## Crystals that contain titanium: a search by longitudinal speed of sound

Which of these 14 crystals that contain titanium has a longitudinal speed of sound of 10.128 km/s, within 0.200 km/s? We calculate the longitudinal speed of sound for one candidate at a time, using r2SCAN+rVV10 in the unnamed code. Before we start, the table shows the known mean atomic mass of every candidate.

| candidate | mean atomic mass (u) |
|---|---|
| ZrTiPb2O6 (P4mm) | 64.95 |
| Ti4C3N (Pm-3m) | 30.19 |
| HfTiPb2O6 (P4mm) | 73.68 |
| TiC (rock salt) | 29.94 |
| Ti2CN (P4/mmm) | 30.44 |
| Ti4CN3 (Pm-3m) | 30.69 |
| TiSnPb2O6 (P4mm) | 67.70 |
| MgTiO3 (R3c) | 24.03 |
| Ba2TiPbO6 (Fm-3m) | 62.57 |
| TiCo (CsCl type) | 53.40 |
| ZrTiSnPbO6 (R3m) | 56.10 |
| ZrTiSn2O6 (R3m) | 47.25 |
| Ba2TiPbO6 (P4mm) | 62.57 |
| TiN (rock salt) | 30.94 |

To choose well, we use what earlier results show for crystals that contain titanium, namely that a higher mean atomic mass mostly comes with a lower longitudinal speed of sound. Our first candidate, ZrTiSnPbO6, gives 5.365 km/s. Too low. So we look for a lower mean atomic mass and choose TiC, at 29.94 u. Its result is 10.357 km/s. A straight line through the last two results puts the target at a mean atomic mass of about 31.14 u. Of the crystals left, TiN comes nearest, with 30.94 u, and it gives 10.138 km/s. This crystal matches the target of 10.128 km/s, so we are done after three runs.